To find a crystal with a maximum zone-centre phonon frequency without LO shift of 424 cm⁻¹ (tolerance 20 cm⁻¹) among 12 crystals that contain ruthenium, we calculated candidates individually with PET-OMat-S in UPET 0.3.1. Each candidate's mean atomic mass, known in advance, appears in the table below.

| candidate | structure | mean atomic mass (u) |
|---|---|---|
| Cr3Ru3P2 | Pm | 65.1 |
| AlRuBi2O6 | R-3 | 64.2 |
| CoRu | Cmcm | 80.0 |
| Al4CoNiRu2 | R-3m | 53.5 |
| HgRu2Si | P4/mmm | 107.7 |
| AlCuRu | I4mm | 63.9 |
| TiRuSn | P6_3/mmc | 89.2 |
| Li3Ni3RuO8 | R-3m | 28.4 |
| NbV2RuO8 | C2/m | 35.3 |
| Al2Ni2PtRu | P4mm | 77.9 |
| NiRhRu | I4mm | 87.6 |
| CoNiRu2Si8 | Cm | 45.4 |

The choice of the next candidate was based on earlier results for crystals that contain ruthenium, in which a higher mean atomic mass mostly accompanies a lower maximum zone-centre phonon frequency without LO shift.

1. We began with HgRu2Si, whose maximum zone-centre phonon frequency without LO shift comes out as 315 cm⁻¹.
2. Next, TiRuSn was chosen for its lower mean atomic mass of 89.2 u, since the previous value was too low. It yields 276 cm⁻¹.
3. Moving away from the target, the result of TiRuSn shows that the mean atomic mass is not the only relevant factor. We continued with further candidates. Being too low, the value calls for a lower mean atomic mass. For Cr3Ru3P2, with 65.1 u, the result is 426 cm⁻¹.

Accordingly, this is the crystal being sought, found after three runs.